### Finding the biaxial strain in the (001) plane that gives Zr2Ge2SnC (I-4m2) a set density of states near the Fermi level

We want the biaxial strain in the (001) plane at which the density of states near the Fermi level of Zr2Ge2SnC (I-4m2) reaches 0.476 states/eV per atom, within 0.008 states/eV per atom. PBEsol calculations in VASP answer this. We can run the calculation only at -4.5, -3, -1.5 and 0 %.

The first run, at −1.5 %, gives 0.437 states/eV per atom.

We fall short of the target. A second run at −3 % shows the direction. It gives 0.477 states/eV per atom.

We are within the tolerance now, and the search stops after two runs.

The runs bracket the target. Interpolation places exactly 0.476 states/eV per atom near −2.96 %.